Calculations with PET-OMat-S, performed in UPET 0.3.1, are used to find the biaxial strain in the (0001) plane at which NbVSiC (R3m) has a volume per atom of 12.80 Å³, allowing a deviation of 0.01 Å³. Calculations are available only at the settings -1.5, -1, -0.5 and 0 %.

The initial run is made at -0.5 % and gives 12.92 Å³.

At this stage the value was too high. It is known that stretching a crystal usually gives it more volume. The search therefore turned to -1.5 %, and the result was 12.80 Å³.

This is close enough to the target of 12.80 Å³, and the search stops.